### Determination of the biaxial strain in the (001) plane at which SnSiO4 (Cmmm) attains a given volume per atom

For SnSiO4 (Cmmm), the volume per atom depends on the biaxial strain in the (001) plane. The aim is to find the setting that gives 9.781 Å³ within a tolerance of 0.020 Å³, and SevenNet-l3i5 calculations in SevenNet 0.13.0 are used for this. It is assumed that runs are possible at -3, -2, -1 and 0 % and at no other settings.

A first run is made at 0 %, and a value of 10.146 Å³ is obtained. It is known that stretching a crystal usually gives it more volume. With the current value too high, the setting is therefore moved to -2 %, and 9.894 Å³ is obtained. If the last two points are joined by a straight line, the target is met at roughly -2.9 %. At -3 %, the nearest setting that can be used, the result is 9.775 Å³. Since this lies within the tolerance, no further run is needed.

The table below lists the runs described above, in the order in which they were performed.

```
strain (%)  volume per atom (Å³)
0                         10.146
-2                         9.894
-3                         9.775
```